The task: find the biaxial strain in the (0001) plane that gives GaIn5P6 (P3m1) a density of 4.577 g/cm³, within 0.010 g/cm³. We calculate with PBEsol in VASP 6.6.1. The runs exist for -2, -1, 0, +1 and +2 %, and for no other settings.

We start at -1 %. The result is 4.755 g/cm³. Physics points the way here: stretching a crystal usually lowers its density. With the value too high, we pick 0 %. The result is 4.686 g/cm³. We draw a straight line through the last two results. It hits the target near +1.6 %. We run at +2 %, the closest setting, and get 4.551 g/cm³. The target falls between the runs at 0 % and +2 %. We test +1 % in between. The result is 4.618 g/cm³. Two neighbouring settings, +1 % and +2 %, enclose the target of 4.577 g/cm³. Still, both results miss the tolerance, and no setting lies between them. We take +2 % as the closest, at 4.551 g/cm³. The straight-line estimate for the target is about +1.6 %.